Solution: choosing among films that contain cadmium by ionisation energy

We look among 11 films that contain cadmium for one with an ionisation energy of 5.118 eV, within 0.040 eV. Each candidate is calculated separately with revPBE in GPAW 26.7.0. The crystal structures had been relaxed with PBE before these calculations. From earlier calculations we have the following values of band gap for the candidates.

```
candidate          crystal structure                    film  band gap (eV)
ZnCdSeS(11-20)                  P3m1                   8.2 Å          1.985
MgCd2Se3(10-10)               P6_3mc                   3.8 Å          2.268
CdTe(110)                zinc blende                   9.4 Å          1.537
ZnCdHgS3(11-20)                 P3m1                   8.2 Å          1.509
Zn3CdSe2S2(11-20)               P3m1                   8.0 Å          2.027
CdS(11-20)                  wurtzite                   8.4 Å          1.958
Cd2SeS(11-20)                   R-3m                   7.9 Å          0.332
CdSe(110)                zinc blende                  13.2 Å          1.197
Zn6Cd2TeS7(11-20)                  –  8 Å, Te at the surface          2.322
Zn3CdS4(11-20)                     –   8 Å, S at the surface          2.355
ZnCdTe2(11-20)                   R3m                   9.0 Å          1.654
```

Previous results for films that contain cadmium indicate that the ionisation energy is mostly higher when the band gap is larger. That helps us choose among the candidates.

1. Starting with ZnCdTe2(11-20), we find an ionisation energy of 5.205 eV.
2. That is too high, so the next candidate has a smaller band gap: ZnCdHgS3(11-20), with 1.509 eV. It gives 5.825 eV.
3. Against the expected trend, ZnCdHgS3(11-20) takes us further from the target. The band gap alone does not decide the outcome, and we go on. Since the last result exceeded the target, Cd2SeS(11-20) was tried next, as its band gap of 0.332 eV was smaller. It gave 5.091 eV.

The search ends here, since this is the crystal we wanted.